**Which pressure gives ZrInCu2 (Heusler) the wanted maximum zone-centre phonon frequency without LO shift**

At which pressure does the maximum zone-centre phonon frequency without LO shift of ZrInCu2 (Heusler) reach 209 cm⁻¹, within 1 cm⁻¹? This is answered with PBEsol calculations in VASP. The accessible settings are limited to 0, 2, 4, 6 and 8 GPa, and no intermediate values can be run.

A first run at 0 GPa yields 193 cm⁻¹. With the first run at the end of the available range and its result too low, all remaining candidates lie on one side. 2 GPa is tried next and gives 199 cm⁻¹. The last two runs, joined by a straight line, put the target near 5.3 GPa. 6 GPa is the closest available setting and gives 210 cm⁻¹. This meets the target of 209 cm⁻¹ within the tolerance, and no further runs are needed after three runs.